This entry records a search among 14 crystals of four elements for one with a transverse speed of sound of 4.421 km/s, within 0.090 km/s. Candidates are calculated one after another with PBE, using VASP.

For each candidate, the mean atomic mass is known in advance:

\begin{tabular}{lr}
\hline
candidate & mean atomic mass (u) \\
\hline
Hf2TiSi3C6 (P31m) & 47 \\
Al6Cd4SO12 (I-43m) & 36 \\
Hg3TeSeS (P3m1) & 140 \\
Ga2InSbP2 (P3m1) & 73 \\
YScIn2N4 (C2/m) & 52 \\
ZnHg2Te2S (P3m1) & 126 \\
RbKIBr (P4/mmm) & 83 \\
Mg4ZrSiO8 (C2/m) & 25 \\
ZnCd2Te2S (P3m1) & 96 \\
LuAl2GaO6 (R3) & 39 \\
Al2InSb2As (Cm) & 81 \\
RbKZn2F6 (Fm-3m) & 37 \\
KNaZn2F6 (Fm-3m) & 31 \\
Al2GaInSb4 (Pmm2) & 91 \\
\hline
\end{tabular}

In earlier results for crystals of four elements, those with a higher mean atomic mass have mostly had a lower transverse speed of sound. This trend, which holds for crystals of four elements, is used to guide the choice.

The first calculation, for Al2GaInSb4, gives a transverse speed of sound of 2.345 km/s. Since this lies below the target, the next candidate is KNaZn2F6, with a lower mean atomic mass of 31 u. It gives 2.913 km/s. The result falls short of the target, so a crystal with a lower mean atomic mass is needed. Mg4ZrSiO8, with 25 u, gives 4.479 km/s. This crystal is therefore the one that was looked for, and no further candidates need checking.